## Which biaxial strain in the (001) plane gives NbAlO4 (C2/m) the wanted mean nearest-neighbour distance

Question: which biaxial strain in the (001) plane brings the mean nearest-neighbour distance of NbAlO4 (C2/m) to 1.82 Å, within 0.01 Å? Method: r2SCAN+rVV10 in the unnamed code. Calculations can be run at -4.5, -3, -1.5 and 0 % and at no other settings.

Starting at 0 % gives a value of 1.86 Å. A value that is too high calls for a change of setting. It is known that stretching a crystal usually moves its atoms apart. This points to −1.5 %. With −1.5 %, the value is 1.84 Å. A linear estimate from the last two runs puts the target near −3.0 %. The run is made at −3 %, the closest available setting. The result is 1.82 Å. This is within the tolerance of the target. The search ends.